Which pressure brings the mean nearest-neighbour distance of Ba2SiO4 (Pnma) to 1.885 Å, within 0.001 Å, was established by successive rigid-ion Morse calculations with LAMMPS 22 Jul 2025. Calculations are available only at 0, 1.5, 3 and 6 GPa, so the search is confined to these settings.

A first run at 0 GPa produces 1.908 Å. It is known that pressure usually brings the atoms closer together. As the result so far was too high, the search continued with 3 GPa, yielding 1.895 Å. A linear estimate based on the two most recent runs places the target near 5.3 GPa, so the next calculation is made at 6 GPa, the closest available setting. It yields 1.885 Å. This is close enough to the target of 1.885 Å, and the search ended after three runs.